Of 10 crystals of space group C2/m, I want the one whose net spin moment per atom is 0.14 μB, within 0.01 μB. Calculations with optB88-vdW in SIESTA 5.4.2 are done for one candidate at a time. Earlier calculations already give the mean nearest-neighbour distance for every candidate. These values are collected in the following table.

| candidate | mean nearest-neighbour distance (Å) |
|---|---|
| FePS3 | 2.157 |
| Zr5VN6 | 2.244 |
| TaNbV2O8 | 1.998 |
| Ta5CrC6 | 2.200 |
| ZnCu2Cl6 | 2.448 |
| MnPS3 | 2.181 |
| MnBiTe3 | 2.807 |
| MnBiS3 | 2.443 |
| MnCl2 | 2.545 |
| CrPS4 | 2.150 |

Earlier results for crystals of space group C2/m show that those with a larger mean nearest-neighbour distance mostly have a smaller net spin moment per atom. This guides the choice of the next candidate. First candidate: TaNbV2O8, with a net spin moment per atom of 0.32 μB. The result is above the target. I turn to a crystal with a larger mean nearest-neighbour distance, Zr5VN6 (2.244 Å), which gives 0.14 μB. The target is met by Zr5VN6, with 0.14 μB, after two runs in all.